# Searching crystals of space group P-4m2 for a target elastic constant C44

Which of 11 crystals of space group P-4m2 has an elastic constant C44 of 23.90 GPa, within 5.00 GPa? We calculate the elastic constant C44 for one candidate at a time, using GFN1-xTB in tblite 0.8.0. The table below lists the volume per atom of each candidate. These values come from earlier calculations.

| candidate | volume per atom (Å³) |
|---|---|
| In3AsP2 | 27.0 |
| Al3AsP2 | 21.5 |
| SiGe3 | 23.7 |
| B2PN | 8.9 |
| Si14GeSn | 22.6 |
| TiSi3C4 | 11.3 |
| Al4As3P | 21.6 |
| VSi5C6 | 11.2 |
| AlGaIn2P4 | 23.8 |
| B2AsP | 12.5 |
| Ga3AlAs4 | 23.4 |

The choice was guided by earlier results for crystals of space group P-4m2. In that group, those with a larger volume per atom mostly have a lower elastic constant C44.

Our first candidate is TiSi3C4, with a calculated elastic constant C44 of 83.76 GPa.

The result is above the target. The next candidate should have a larger volume per atom. We choose Al3AsP2, at 21.5 Å³. It gives 45.63 GPa.

This is too high. So we pick a crystal with a larger volume per atom: AlGaIn2P4, with 23.8 Å³. It gives 38.69 GPa.

That value is too high. We move to a larger volume per atom and take In3AsP2, whose volume per atom is 27.0 Å³. The result is 24.26 GPa.

The value is close enough to 23.90 GPa. This crystal is the answer.